Setting the strain normal to the plane of NbSiAs (P4/nmm) through the choice of biaxial strain in the (001) plane

Target: a strain normal to the plane of -0.5 % for NbSiAs (P4/nmm), give or take 0.1 %. The setting to find is the biaxial strain in the (001) plane. Calculations are done with PBE in GPAW. The available settings are -2, -1, +1 and +2 %. There are no runs at any other setting.

Starting point: -1 %, which gives 0.5 %. We know that a crystal that is stretched in a plane usually gets thinner across it. With the current value too high, that points to +2 %, and the run there gives -1.0 %. Draw a straight line through the last two points: it hits the target near +1.0 %. We take +1 %, the closest setting, and get -0.5 %. That is close enough to -0.5 %, within the tolerance, so the search ends after three runs.